Calculations with PBEsol in Quantum ESPRESSO are used to find the strain along [001] under uniaxial stress at which the minimum direct gap of LiBO2 (P2_1/c) matches 5.719 eV, with a tolerance of 0.009 eV. Runs were possible at -2.25, -1.5, -0.75 and 0 % only, and the discussion below is confined to these settings.

The first calculation, at 0 %, gives 5.544 eV. The value obtained at the extreme setting used first is too low. This leaves only the settings on one side to be examined, beginning with −1.5 %, for which the calculation gives 5.661 eV. The straight line defined by the last two results crosses the target at roughly −2.24 %. The run at −2.25 %, the nearest setting, gives 5.723 eV. This is sufficiently close to the target value of 5.719 eV, and the search ends here.